This workflow searches for the thickness of a film with (001) faces that brings the density of states near the Fermi level of Pt2Mo (Immm) to 0.88 states/eV per atom (tolerance 0.02 states/eV per atom). Each run is a PBE calculation in VASP 6.6.1. The workflow supports runs at the following settings only: 4.2, 8.4, 12.5 and 16.7 Å.

The first run, at 8.4 Å, gives 0.94 states/eV per atom. This is too high, and one run does not show which way to go, so a second run is made at 4.2 Å. It gives 1.97 states/eV per atom. Since the result moved away from the target, 12.5 Å, on the opposite side, is tried next and gives 0.89 states/eV per atom. This meets the target of 0.88 states/eV per atom within the tolerance, which concludes the search.